# Picking a crystal by its work function among films with (100) faces

Out of 12 films with (100) faces, we want the one with a work function of 4.80 eV, within 0.04 eV. Candidates are calculated in turn with PBEsol, using VASP 6.6.1. Earlier calculations provide the mean nearest-neighbour distance for every candidate, listed in the following table.

```
candidate        crystal structure                     film  mean nearest-neighbour distance (Å)
TiMoSi2(100)                  Imm2                    9.2 Å                                2.513
CoPd(100)                        –   8 Å, Pd at the surface                                2.429
SiC(100)                      Pmma                    7.5 Å                                1.759
YRh2Si2(100)                I4/mmm                    6.0 Å                                2.479
NiPdSi2(100)                Pmn2_1                    8.5 Å                                2.295
GaNi2Sb(100)                Pmn2_1                    5.5 Å                                2.399
VNi3(100)                   I4/mmm                    8.7 Å                                2.413
AlSnBrN2(100)                I-4m2                    3.7 Å                                1.947
TiNbNi2Si4(100)                  –   8 Å, Nb at the surface                                2.381
MgSc2Ga2(100)               P4/mbm                   14.5 Å                                2.714
TaNb(100)                     Cmmm                    9.8 Å                                2.756
RbO2(100)                        –  10 Å, Rb at the surface                                1.806
```

For films with (100) faces, earlier results point to a pattern: when the mean nearest-neighbour distance is larger, the work function is mostly smaller. We choose candidates with that in mind.

We start with TaNb(100): 3.72 eV. Since that is too low, we choose AlSnBrN2(100), with a smaller mean nearest-neighbour distance of 1.947 Å, and obtain 5.03 eV. Above the target, so a larger mean nearest-neighbour distance is next: NiPdSi2(100) with 2.295 Å. Result: 4.80 eV. The search stops with this crystal, since it is the one we were looking for.